This section concerns the share of Si replaced by Ge needed for the lattice parameter c of Ti3NiSi4 (Pm) to reach 5.7485 Å, within a tolerance of 0.0100 Å. I ran LDA calculations in CP2K at successive settings. Calculations can be carried out only at the following settings: 0, 6.25, 12.5 and 25 %.

The first run, at 0 %, gave 5.9541 Å. Starting from an extreme setting gave a value that was too high. With every remaining setting on one side, 12.5 % was tried next, and the result was 5.8044 Å. This step went the right way but fell short, so the next run used 25 %. It gave 5.7543 Å. The result agrees with the target within the tolerance, and the search was complete after three runs.